## Screening crystals that contain lithium for a chosen Debye temperature

I searched 13 crystals that contain lithium for one with a Debye temperature of 341 K, allowing 9 K either way. The Debye temperature of each candidate came from a separate PET-OMAD-S calculation in UPET. The mean atomic mass of every candidate was known beforehand. Here it is:

| candidate | structure | mean atomic mass (u) |
|---|---|---|
| Li2In4Bi2Se3S | C2 | 97 |
| Li7Ge2 | Cmmm | 22 |
| BaSr3Li4P4 | C2/m | 46 |
| Li4HI3 | Pm-3m | 51 |
| BaLiAs | P6_3/mmc | 73 |
| LiIn2CuS4 | I-4 | 54 |
| LiCdAs | half-Heusler | 65 |
| Li3Sb | P6_3/mmc | 36 |
| NaLi2Rh3O6 | C2/m | 37 |
| LiAs | P4/mmm | 41 |
| Li2MgBi | P4/mmm | 62 |
| Li2ZrF6 | P-31m | 24 |
| Li4Mg4BiAs3 | P-43m | 47 |

Among crystals that contain lithium, a higher mean atomic mass has mostly gone with a lower Debye temperature in earlier results. I used that to guide the choice. I started with Li2MgBi, which gives 283 K. Too low, so the next choice is a crystal whose mean atomic mass is lower. That is Li4HI3, at 51 u, and it comes out at 231 K. The rule of thumb did not hold for Li4HI3, whose value moved away from the target. The mean atomic mass is only part of the picture, and the search goes on. Since the value falls short, the next candidate is Li2ZrF6, whose mean atomic mass of 24 u is lower. The result is 468 K. From a linear estimate based on the last two results, a mean atomic mass of about 38 u is needed. Among the remaining crystals NaLi2Rh3O6, at 37 u, is nearest to that. It gives 473 K. The result for NaLi2Rh3O6 moved away from the target, against the rule of thumb, so the mean atomic mass is not all that counts. The search goes on. Since the value is too high, Li4Mg4BiAs3 is chosen next for its higher mean atomic mass of 47 u. It yields 338 K. This is close enough to the target of 341 K, so the search ends here, after five runs.